I want to find which of the 12 crystals of space group Pmma that contain tungsten reaches a density of 20.40 g/cm³, within 0.50 g/cm³. To answer this I calculate one candidate at a time with PBEsol in VASP 6.6.1.

I start from the mean atomic mass, which is available for all candidates:

\begin{tabular}{lr}
\hline
candidate & mean atomic mass (u) \\
\hline
NbWPC & 80 \\
RhW & 143 \\
Re3W & 186 \\
RuW & 142 \\
CrWO6 & 41 \\
IrW & 188 \\
NbWAsC & 91 \\
HfWO5 & 63 \\
CoW & 121 \\
VWB4 & 46 \\
WGe & 128 \\
NbWCN & 76 \\
\hline
\end{tabular}

Among crystals of space group Pmma that contain tungsten, a higher mean atomic mass has mostly gone with a higher density in earlier results, so I chose the next candidate on that basis. The first candidate is HfWO5, with a density of 8.40 g/cm³. Since the result is below the target, I picked a crystal with a higher mean atomic mass: Re3W, at 186 u. It gives 20.59 g/cm³. The answer is Re3W, at 20.59 g/cm³, found in two runs.